The search covers 11 crystals that contain cobalt. The goal is a maximum atomic spin moment of 1.77 μB within 0.08 μB, calculated for each candidate in turn with HSE06 in the unnamed plane-wave code. Before these calculations, another method, PBEsol, relaxed the structures. Previous calculations supply the density of states near the Fermi level of all candidates, listed below.

| candidate | DOS within 0.2 eV of the Fermi level (states/eV per atom) |
|---|---|
| AlGaCo2Cu2Ru2 (P4mm) | 0.4 |
| MnCo2Si (Heusler) | 0.2 |
| CoNi8 (I4/mmm) | 0.3 |
| MnCoGe (P6_3/mmc) | 0.2 |
| Ti2Co (I4/mmm) | 0.5 |
| MnCoRhGe (F-43m) | 0.2 |
| AlCo3Ni4 (P2/m) | 0.3 |
| Sc2GaCo (P4/mmm) | 0.3 |
| FeCo8 (I4/mmm) | 0.3 |
| Mn4Co3Ni (P4/mmm) | 0.5 |
| Cr2CoSe4 (C2/m) | 0.2 |

The choice follows a trend from earlier results for crystals that contain cobalt. Where the density of states near the Fermi level is higher, the maximum atomic spin moment is mostly smaller. You start with Cr2CoSe4, which gives 3.14 μB. That is too high, so the next candidate has a higher density of states near the Fermi level: CoNi8, with 0.3 states/eV per atom. It gives 2.17 μB. To bring the value down, you take AlGaCo2Cu2Ru2, with a higher density of states near the Fermi level (0.4 states/eV per atom), and obtain 1.80 μB. The value is close enough to 1.77 μB, so this crystal is the answer.